### Finding the share of Zn replaced by Mg at which Zn3Be2O5 (Imm2) reaches a target bulk modulus

Using MACE 0.3.16 at the MACE-MPA-0+D3(BJ) level, I search for the share of Zn replaced by Mg that brings the bulk modulus of Zn3Be2O5 (Imm2) to 144.9 GPa, with a tolerance of 1.0 GPa. The settings available to me were 0, 33.3, 66.7 and 100 %, and I have no results in between.

A first calculation at 100 % results in 122.4 GPa. I began at an extreme of the setting range and obtained a value below the target. That left settings on one side only, and I continued with 33.3 %, which yielded 144.2 GPa. This matches the target of 144.9 GPa within the tolerance, so I stopped the search after two runs.